Target: a band gap of 2.077 eV (within 0.008 eV) for Ge2N2O (Cmc2_1). The thickness of a film with (110) faces is varied and each setting is calculated with PBEsol in Quantum ESPRESSO. Calculations are available only at 4.9, 9.8, 14.8 and 19.7 Å.

A first calculation at 19.7 Å yields 2.188 eV. Because the first run, at the end of the range, gave too high a value, all remaining candidates lie on one side. The next is 9.8 Å, with a result of 2.072 eV. This is within the tolerance of the target, and the search ends after two runs.